We want to find the biaxial strain in the (001) plane at which Hf5NbN6 (C2/m) has a volume per atom of 11.43 Å³, give or take 0.02 Å³. To get there, we run PBE in VASP 6.6.1. The runs are limited to -1.5, -0.75, 0, +0.75 and +1.5 %, with nothing in between.

We start at 0 % and get 11.54 Å³.

So far the result is too high. The physics helps here: stretching a crystal usually gives it more volume. Following that, we pick -0.75 %, which comes out at 11.43 Å³.

So we're within the tolerance, and that ends the search.